We want to find the biaxial strain in the (001) plane at which the density of Ba2ZrTiO6 (Fm-3m) reaches 6.24 g/cm³, within 0.01 g/cm³. We answer this with calculations using rigid-ion Morse in LAMMPS. Only the following settings are possible for the runs: -2, -1, 0, +1 and +2 %.

The first result, at 0 %, is 6.17 g/cm³. It is known that stretching a crystal usually lowers its density. The current value is too low, so the next setting was −1 %. This run gave 6.24 g/cm³. This is within the tolerance, and the search is finished.